## Screening of crystals of space group F-43m that contain platinum for a target volume per atom

This section searches 16 crystals of space group F-43m that contain platinum for a volume per atom of 15.29 Å³, within 0.20 Å³. Calculations are done individually with MACE 0.3.16, using MACE-MPA-0.

For all candidates the mean atomic mass is available in advance:

```
candidate  mean atomic mass (u)
Li2PtSb                    82.7
AgPtRhBi                  153.7
NiCu2Pt                    95.2
ZnGaAgPt                  109.5
Fe2PtSi                    83.7
Fe2PtSn                   106.4
MnAgPtSn                  119.1
InAuPtSn                  156.4
Mn2CuPt                    92.1
LiAgPtSn                  107.2
Fe2PtPb                   128.5
CoAuPtSn                  142.4
MnAlAgPt                   96.2
GaFeNiPt                   94.8
LiMgPtSn                   86.3
Li2InPt                    80.9
```

The selection uses a trend from earlier results for crystals of space group F-43m that contain platinum: where the mean atomic mass is higher, the volume per atom is mostly larger.

For LiAgPtSn, the first candidate, the calculated volume per atom is 17.20 Å³.

The result exceeds the target. The next candidate has a lower mean atomic mass: Fe2PtSi (83.7 u), which gives 12.87 Å³.

From a straight line through the two most recent results, the target lies at a mean atomic mass of about 96.8 u. The next run is therefore MnAlAgPt (mean atomic mass 96.2 u), giving 15.39 Å³.

This is the required crystal. The search is complete after three runs.